Using PBE in GPAW, we search for the thickness of a film with (0001) faces at which the surface energy of WSi2 (P6_422) equals 2.059 J/m² within 0.008 J/m². The available runs cover 4.4, 6.6, 8.9 and 11.1 Å, and no other settings.

The calculation at 8.9 Å comes out at 1.917 J/m². The result is too low, but a single run cannot tell us which way to move. A second run at 11.1 Å gives 1.899 J/m². The direction was wrong. A run on the other side, at 4.4 Å, gives 2.063 J/m². We are within the tolerance now, so the search stops here after three runs.